For Mg3ZnO4 (R-3m), the mean nearest-neighbour distance depends on the biaxial strain in the (10-10) plane. Using PBEsol in Quantum ESPRESSO, we search for the biaxial strain in the (10-10) plane that gives 2.107 Å, within 0.002 Å. Consider only -2.25, -1.5, -0.75 and 0 %, since runs at any other setting are not possible here.

At −0.75 %, the calculation yields 2.095 Å.

With the value too low, the next setting is chosen on the side indicated by the fact that stretching a crystal usually moves its atoms apart. This is 0 %, and the result is 2.107 Å. Since this agrees with the target 2.107 Å within the tolerance, the search stops here.